Out of 13 crystals that contain selenium, one with a maximum zone-centre phonon frequency without LO shift of 281 cm⁻¹ is sought, within 7 cm⁻¹. Each candidate is calculated in turn with PET-OMat-S+D3(BJ) in UPET 0.3.1.

The known mean atomic masses of the candidates are listed below.

| candidate | mean atomic mass (u) |
|---|---|
| Zn2SiGeSe6 (R3) | 70.5 |
| Al8Te4Se3S (P3m1) | 62.2 |
| HgPb3SeS3 (Pm) | 124.7 |
| GaInSe2 (Pm) | 85.6 |
| As2Te2Se (C2/m) | 96.8 |
| Hf2SnSe3S3 (Cm) | 89.9 |
| Na2CdSe2 (Ibam) | 63.3 |
| BiSbTe2Se (P2/m) | 133.0 |
| ZnSe (wurtzite) | 72.2 |
| ZnIn4CdSe8 (C2) | 90.6 |
| Ga3InSe2S2 (P3m1) | 68.3 |
| BiSbTe2Se (R3m) | 133.0 |
| Bi2Sb2Se3S3 (R3m) | 99.5 |

For crystals that contain selenium, earlier results show that the maximum zone-centre phonon frequency without LO shift is mostly lower where the mean atomic mass is higher. This helps in choosing which candidate to try. For a start, BiSbTe2Se (R3m) is taken. Its maximum zone-centre phonon frequency without LO shift is 172 cm⁻¹. Since the value is too low, Bi2Sb2Se3S3 is chosen next for its lower mean atomic mass, 99.5 u. It gives 263 cm⁻¹. A straight line through the last two results puts the target at a mean atomic mass of about 92.9 u. Of the remaining candidates, ZnIn4CdSe8 comes nearest, with 90.6 u, and gives 219 cm⁻¹. This is against the rule of thumb: ZnIn4CdSe8 lies further from the target. Other factors besides the mean atomic mass matter. The search continues. Since the value is too low, Zn2SiGeSe6 is chosen next for its lower mean atomic mass, 70.5 u. It gives 350 cm⁻¹. A linear estimate through the last two points gives a mean atomic mass of about 81.1 u. The nearest candidate still untried is GaInSe2, at 85.6 u, and it gives 279 cm⁻¹. That matches the target of 281 cm⁻¹, so this is the crystal sought. The search stops here.